Finding a crystal with a wanted density among crystals that contain iron

The question is which of 14 crystals that contain iron reaches a density of 12.08 g/cm³, with a tolerance of 0.30 g/cm³. SevenNet-l3i5 calculations in SevenNet 0.13.0 test one candidate at a time.

The mean atomic mass of each candidate is already known:

| candidate | structure | mean atomic mass (u) |
|---|---|---|
| FeNiRu2Si8 | R3m | 45.1 |
| FeRhSi | P-62m | 62.3 |
| Fe2CuPdN | P4/mmm | 59.1 |
| FePt | CsCl type | 125.5 |
| FeSi | NiAs type | 42.0 |
| Fe3Rh3SiGe2 | P-6 | 72.2 |
| FeNi3O4 | Pm-3m | 37.0 |
| Fe2NiPt | P4/mmm | 91.4 |
| NbFeSb | half-Heusler | 90.2 |
| BiFeO3 | R3c | 62.6 |
| FeCoNi3Pt3 | P-4m2 | 109.5 |
| Fe3Si | Pm-3n | 48.9 |
| CrAlFe2 | Heusler | 47.7 |
| MnFe2PtB2 | Cmm2 | 63.9 |

For crystals that contain iron, earlier results show that the density is mostly higher when the mean atomic mass is higher, so the next candidate is chosen with that in mind. Calculated first, BiFeO3 gives a density of 8.03 g/cm³. That lies below the target. Choosing a higher mean atomic mass leads to NbFeSb, at 90.2 u, which gives 8.45 g/cm³. The value falls short, so the next candidate has a higher mean atomic mass: FePt (125.5 u), giving 14.48 g/cm³. Linear estimate from the last two results: a mean atomic mass of about 111.5 u. The closest remaining candidate is FeCoNi3Pt3, at 109.5 u, giving 14.33 g/cm³. The result is too high. Next is Fe2NiPt, whose mean atomic mass is lower at 91.4 u, and it gives 12.04 g/cm³. It is therefore the crystal that was sought, and no further candidates need checking.